Of 13 crystals that contain gallium, the one whose elastic constant C13 equals 41.9 GPa to within 3.0 GPa is to be identified. Calculations are done singly, with PET-OMat-S using UPET. From previous calculations, the following values of the volume per atom are known for the candidates.

<table>
<tr><th>candidate</th><th>structure</th><th>volume per atom (Å³)</th></tr>
<tr><td>Ga3Fe3Co4Ni2</td><td>P-3m1</td><td>11.798</td></tr>
<tr><td>AlGa2Co2</td><td>P-3m1</td><td>13.758</td></tr>
<tr><td>BaGa2B2</td><td>I4/mmm</td><td>17.566</td></tr>
<tr><td>AlGa2InAs2N2</td><td>P3m1</td><td>18.267</td></tr>
<tr><td>ScAl2GaN4</td><td>I-4</td><td>11.878</td></tr>
<tr><td>NaGaSe2</td><td>I-42d</td><td>27.664</td></tr>
<tr><td>Mg2GaAgSe4</td><td>I-42m</td><td>26.334</td></tr>
<tr><td>Zr3Hf2Ga</td><td>P-6m2</td><td>22.063</td></tr>
<tr><td>Al2GaB2N5</td><td>R3m</td><td>9.010</td></tr>
<tr><td>Al3Ga2InSb6</td><td>P3m1</td><td>31.203</td></tr>
<tr><td>TaGa3</td><td>I4/mmm</td><td>16.026</td></tr>
<tr><td>RbGa6Au4</td><td>P-6m2</td><td>20.412</td></tr>
<tr><td>YGaPt</td><td>P-62m</td><td>19.872</td></tr>
</table>

The choice is guided by a trend seen in earlier results for crystals that contain gallium: where the volume per atom is larger, the elastic constant C13 is mostly lower. For RbGa6Au4, the first candidate, the calculation gave 49.9 GPa. Too high. Following the rule of thumb, Zr3Hf2Ga was chosen next for its larger volume per atom of 22.063 Å³, and it gave 57.4 GPa. For Zr3Hf2Ga, the result moved in the wrong direction. This shows that the volume per atom is not all that matters. The search continues with the remaining candidates. As the value is too high, the search moved to a larger volume per atom, choosing Mg2GaAgSe4 (26.334 Å³). The calculation gave 40.6 GPa. The result matches the target of 41.9 GPa, so this is the crystal that was looked for. The search took three runs.